For KBr (rock salt), the pressure is varied until the calculated band gap equals 5.16 eV within 0.03 eV. All runs use rSCAN in Quantum ESPRESSO. All crystal structures had been relaxed with r2SCAN before the present calculations were made. Calculations are available only at the following settings: 0, 1, 2 and 4 GPa.

At 4 GPa, the initial run gives 5.38 eV. The opening run was placed at the end of the range and returned a value above the target. This leaves candidate settings on one side only. The run at 1 GPa follows and yields 5.03 eV. Drawing a straight line through the two most recent results gives an estimate of about 2.1 GPa. At 2 GPa, the nearest setting available, the value is 5.16 eV. The result agrees with the target of 5.16 eV within the tolerance, so no further runs are needed.